Which of the crystals of space group P3 has the wanted band gap

Which of 13 crystals of space group P3 has a band gap of 2.710 eV, within 0.200 eV? We calculated the band gap one candidate at a time with r2SCAN in GPAW 26.7.0. The table gives the known mean atomic mass of every candidate.

| candidate | mean atomic mass (u) |
|---|---|
| KNaTeO3 | 39.61 |
| Zn6Te4SeS | 84.48 |
| V2WN3 | 54.62 |
| WSi2GeO8 | 36.72 |
| Ta3V3C2N | 81.52 |
| Ta2Nb3VN6 | 64.63 |
| ZnSiCl6 | 38.27 |
| ZrHf2W3N6 | 90.31 |
| Si2SbAs3O14 | 31.33 |
| Si3SnO8 | 27.58 |
| Ta2MoN3 | 83.31 |
| Ta3Mo3C2N | 96.53 |
| ZrTiSi2O8 | 26.94 |

The choice is guided by earlier results for crystals of space group P3, in which a higher mean atomic mass mostly came with a smaller band gap. We started with Ta2Nb3VN6, which gives 0.000 eV. The result is under the target, so the next choice was Si3SnO8, with its lower mean atomic mass of 27.58 u. It gives 4.213 eV. A straight line through the last two results puts the target at a mean atomic mass of about 40.80 u. Of the remaining candidates, KNaTeO3 (39.61 u) comes nearest, and it gives 3.875 eV. Too high, so a higher mean atomic mass was needed next. V2WN3, with a mean atomic mass of 54.62 u, yields 0.000 eV. Taken together, the results so far and the rule guiding the search place the wanted crystal at a mean atomic mass between 39.61 u and 54.62 u, but none of the remaining untried candidates falls in that range. The closest result was that of KNaTeO3, at 3.875 eV, so the search ends here after four runs without a match.